Out of 10 crystals of four elements, which one has a band gap of 0.8 eV, within 0.1 eV? We calculate band gap one candidate at a time with PBEsol in Quantum ESPRESSO. What we do know up front is the mean atomic mass of every candidate:

| candidate | structure | mean atomic mass (u) |
|---|---|---|
| AlIn2P2N | P3m1 | 55.43 |
| TiTaMoP3 | P3m1 | 69.61 |
| ZrTi2SiO8 | Cmmm | 28.59 |
| Na3AlGeSe | Ima2 | 41.26 |
| CoPd3Si2Ge2 | Pm | 72.45 |
| ZrSnSe2S2 | P-4 | 72.00 |
| NaLi2CuS2 | P-6m2 | 27.42 |
| NaLaZr2O6 | Pmm2 | 44.03 |
| TaCoAgRu | Pmmm | 112.21 |
| Y3ScGa2N6 | C2/m | 44.60 |

So to pick the next candidate, we lean on what earlier results show for crystals of four elements: those with a higher mean atomic mass mostly have a smaller band gap. Starting with CoPd3Si2Ge2, the result is 0.0 eV. Since the result is below the target, we pick AlIn2P2N with its lower mean atomic mass of 55.43 u. That gives 0.0 eV. This is too low. A crystal with a lower mean atomic mass is next. This is NaLaZr2O6, with a mean atomic mass of 44.03 u. It gives 3.4 eV. A straight line through the last two results puts the target at a mean atomic mass of about 52.75 u. The closest remaining candidate is Y3ScGa2N6, at 44.60 u, and it gives 0.8 eV. So this is the crystal we were looking for.